## Search over biaxial strain in the (001) plane for a wanted bulk modulus of MgZnO2 (P4/mmm)

Calculations with PBEsol in Quantum ESPRESSO were used to find the biaxial strain in the (001) plane at which MgZnO2 (P4/mmm) has a bulk modulus of 164 GPa, within 2 GPa. Only -1.2, 0, +1.2 and +2.4 % are available as settings for these runs.

A value of 174 GPa was obtained from the first run, at 0 %. Too high a value was obtained, and one run does not show which way to go. A second run at +1.2 % gave 163 GPa.

The tolerance is met by this value, so the search was concluded. An interpolation between the runs places exactly 164 GPa at about +1.09 %.